Which of 12 crystals of three elements comes to a minimum direct gap of 1.1 eV, give or take 0.1 eV? To find out, LDA calculations in CP2K are run for one candidate at a time. The geometries are taken from an earlier relaxation carried out with PBEsol.

The mean atomic mass of every candidate is already known and is listed below.

\begin{tabular}{lrr}
\hline
candidate & structure & mean atomic mass (u) \\
\hline
TiGeO4 & Pmn2\_1 & 31 \\
ScInO3 & Cc & 42 \\
Pb5Se2S3 & R-3m & 129 \\
Mg4ZnO5 & C2/m & 24 \\
Ge2SiN4 & P2\_1/m & 33 \\
AlGa5As6 & Cm & 69 \\
Al5Ga2N7 & R3m & 27 \\
Sc2GaN3 & Immm & 34 \\
InTlS2 & R-3m & 96 \\
ZrTiO4 & P-4m2 & 34 \\
LaScO3 & R32 & 46 \\
ZnIn2S4 & spinel & 60 \\
\hline
\end{tabular}

The choice is guided by earlier results for crystals of three elements, in which the minimum direct gap mostly falls as the mean atomic mass rises. The search opens with LaScO3, for which the result is 3.9 eV. To bring the result down, a crystal with a higher mean atomic mass is needed, and Pb5Se2S3, with a mean atomic mass of 129 u, gives 0.2 eV. As the result is too low, the search moves to a lower mean atomic mass and takes InTlS2 (96 u), which comes out at 0.9 eV. The value is too low, which points to a lower mean atomic mass. The next choice, AlGa5As6 at 69 u, yields 0.4 eV. The result for AlGa5As6 moved away from the target, against the rule of thumb, so the mean atomic mass is clearly not all that counts. The search continues nonetheless. To bring the result up, a crystal with a lower mean atomic mass is needed, and ZnIn2S4, with a mean atomic mass of 60 u, gives 1.2 eV. With this the result falls inside the tolerance, which identifies the crystal that was looked for.